One of 13 films that contain cadmium is to be found whose surface energy is 0.50 J/m², to within 0.02 J/m². Stillinger-Weber calculations in LAMMPS treat one candidate at a time.

Each candidate's mean nearest-neighbour distance, as found in earlier calculations, is given in the table.

| candidate | crystal structure | film | mean nearest-neighbour distance (Å) |
|---|---|---|---|
| CdZnS2(11-20) | R3m | 9.9 Å | 2.39 |
| ZnCdTeSe(11-20) | R3m | 19.7 Å | 2.55 |
| HgCdTe2(11-20) | R3m | 9.4 Å | 2.80 |
| Zn2CdS3(110) | Cmc2_1 | 5.8 Å | 2.38 |
| CdHg4S5(11-20) | R3m | 8.3 Å | 2.53 |
| Zn2Cd3Se3S2(010) | Cm | 8.3 Å | 2.45 |
| Cd3Hg2SeS4(11-20) | R3m | 8.5 Å | 2.54 |
| CdSe(10-10) | wurtzite | 15.2 Å | 2.62 |
| ZnCd2S3(100) | C2 | 18.0 Å | 2.42 |
| ZnCdHg4Se6(010) | Cm | 6.4 Å | 2.56 |
| ZnCdHgSe3(11-20) | P3m1 | 10.5 Å | 2.54 |
| ZnCd2Hg2S5(100) | Imm2 | 8.1 Å | 2.47 |
| Cd5Se2S3(11-20) | R3m | 8.5 Å | 2.54 |

For films that contain cadmium, a larger mean nearest-neighbour distance has mostly gone with a lower surface energy in earlier results, and the choice follows this.

1. The search starts with ZnCd2Hg2S5(100), which gives 0.85 J/m².
2. Since the value is too high, the next candidate has a larger mean nearest-neighbour distance: CdSe(10-10), with 2.62 Å. Result: 0.68 J/m².
3. A linear estimate puts the target at a mean nearest-neighbour distance of about 2.78 Å. HgCdTe2(11-20), at 2.80 Å, is the nearest remaining candidate and gives 0.51 J/m².

This matches the target of 0.50 J/m², so this crystal is the one sought. The search ends after three runs.